Reaching a set volume per atom in InAg2Sn (P4/mmm) by changing the biaxial strain in the (001) plane

For InAg2Sn (P4/mmm), which biaxial strain in the (001) plane brings the volume per atom to 21.47 Å³, within 0.03 Å³? We calculate it with PET-MAD-S 1.6, using UPET 0.3.1. Only 0, +1, +2 and +3 % are possible settings for a run here.

Starting from 0 %, we obtain 20.90 Å³.

The current value is too low, and stretching a crystal usually gives it more volume. So the next run uses +1 %. The result is 21.12 Å³.

A linear estimate through the last two runs points to about +2.6 %. We run the nearest setting, +3 %, and obtain 21.48 Å³.

The result matches 21.47 Å³ within the tolerance, which ends the search after three runs.